Which of 14 crystals of space group Cm reaches a formation energy of −0.7491 eV/atom within 0.0900 eV/atom? I address this with PBEsol calculations in ABINIT 10.8.3, one candidate after another.

I use the known mean atomic mass of the candidates, given below, to guide the search.

| candidate | mean atomic mass (u) |
|---|---|
| LuAlGa2O6 | 43.7 |
| Al2GaSb2P | 66.4 |
| Al3GaBi2SbP | 90.2 |
| ScGaInN3 | 45.3 |
| Ga4SbAs2P | 72.7 |
| AlGaInAs3 | 72.7 |
| Ga6PN5 | 43.3 |
| GaAlN2 | 31.2 |
| Ga3AsP2 | 57.7 |
| Cd4Te3Se | 113.9 |
| ScGa2InO6 | 39.5 |
| AlGa5As2P4 | 54.1 |
| Y2VAlO7 | 33.4 |
| Al2Ga3InP6 | 47.0 |

Earlier results for crystals of space group Cm show that those with a higher mean atomic mass mostly have a higher formation energy. I use this trend to guide the choice of the next candidate.

I start with ScGa2InO6, whose formation energy comes out as −2.1818 eV/atom.

The value lies below the target, so I select Ga4SbAs2P, with a higher mean atomic mass of 72.7 u. I find −0.2534 eV/atom.

Following a straight line through the last two results, the target should lie near a mean atomic mass of 64.2 u. The closest remaining candidate, Al2GaSb2P at 66.4 u, gives −0.2228 eV/atom.

With Al2GaSb2P, the value moved away from the target. Evidently the mean atomic mass is not the only factor at play. With the result above the target, I move to AlGa5As2P4, whose mean atomic mass of 54.1 u is lower. The calculation gives −0.3946 eV/atom.

The result exceeds the target. I therefore choose ScGaInN3, whose mean atomic mass is lower at 45.3 u, and obtain −0.7724 eV/atom.

This crystal is the one sought, as its value is close enough to −0.7491 eV/atom to meet the tolerance.